To find the strain along [110] under uniaxial stress at which Cd5Te4Se (I-4) attains a volume per atom of 32.71 Å³, within 0.02 Å³, we performed a series of PBEsol calculations with GPAW. Since runs are possible only at 0, +1.5, +3 and +4.5 %, the answer is restricted to these values.

Starting at 0 %, we obtain 32.59 Å³.

It is known that stretching a crystal usually gives it more volume. As the current result was too low, this pointed to +1.5 % as the next setting, and the run there gave 32.71 Å³.

The result is thus within the tolerance, and the search concluded after two runs in total.